Progress on finding a wanted bulk modulus among crystals that contain gallium

We search 11 crystals that contain gallium for one with a bulk modulus of 49 GPa, within 4 GPa, and calculate the bulk modulus with PET-MAD-S 1.6 in UPET 0.3.1 for one candidate at a time. The following table collects the volume per atom of the candidates from earlier calculations.

```
candidate	structure	volume per atom (Å³)
Al3GaPN3	Cm	12.66
Ga5AsN4	I-4m2	13.18
BaSrVGaO6	F-43m	11.87
Al2GaInSb4	P1	30.64
Ga2BiN3	Cm	13.72
GaIn2N3	I-4m2	14.08
Al8GaInP10	Cm	20.97
AlGa5As3P3	Cm	21.53
Al2Ga4AsP5	Pmm2	20.73
AlGaS3	C2/m	18.98
Sc6GaInN8	C2	11.27
```

For crystals that contain gallium, earlier results show that the bulk modulus mostly falls as the volume per atom rises, with a larger volume per atom giving a lower bulk modulus. This steers the search. First we calculate AlGa5As3P3 and obtain 72 GPa. The result is too high, so we move to a crystal with a larger volume per atom: Al2GaInSb4, with 30.64 Å³. It gives 48 GPa. This crystal meets the criterion, and the search closes.